Selecting from films that contain chromium by net spin moment per atom

With PBE in GPAW 26.7.0, the net spin moment per atom of 12 films that contain chromium is calculated in turn to find one within 0.07 μB of 0.89 μB. Earlier calculations give the mean nearest-neighbour distance of each candidate:

| candidate | crystal structure | film | mean nearest-neighbour distance (Å) |
|---|---|---|---|
| MnCrTe2(110) | P4/mmm | 8.6 Å | 2.81 |
| CrSb2(101) | I4/mcm | 4.3 Å | 2.92 |
| CrAuO2(11-20) | R-3m | 6.1 Å | 1.96 |
| NaCr2AgSe4(11-20) | – | 8 Å, Ag at the surface | 2.52 |
| V3Cr2B10(11-20) | – | 8 Å, Cr at the surface | 1.90 |
| CrSb(11-20) | NiAs type | 8.0 Å | 2.69 |
| TiCrS2(10-10) | P-3m1 | 8.8 Å | 2.40 |
| CrTe(11-20) | NiAs type | 6.2 Å | 2.75 |
| CrGeTe2(001) | Pnnm | 6.1 Å | 2.82 |
| CrAu4(110) | I4/m | 9.3 Å | 2.82 |
| Mn3Cr2Al5Ge5(100) | – | 10 Å, Cr at the surface | 2.52 |
| MnCrB8(100) | C2/m | 5.4 Å | 1.76 |

Earlier results for films that contain chromium show that those with a larger mean nearest-neighbour distance mostly have a larger net spin moment per atom. This guides the choice.

The search starts with CrGeTe2(001): 1.00 μB.

This is more than the target, which points toward a smaller mean nearest-neighbour distance. CrTe(11-20), with 2.75 Å, gives 1.99 μB.

Moving to CrTe(11-20) took the result away from the target, so the mean nearest-neighbour distance is only a rough guide. The search goes on. To bring the value down, the search moves to a smaller mean nearest-neighbour distance. With 1.96 Å, CrAuO2(11-20) is chosen, and it gives 0.75 μB.

The value is too low, so TiCrS2(10-10) is tried next for its larger mean nearest-neighbour distance of 2.40 Å. It gives 0.93 μB.

The search therefore ends here with the crystal sought.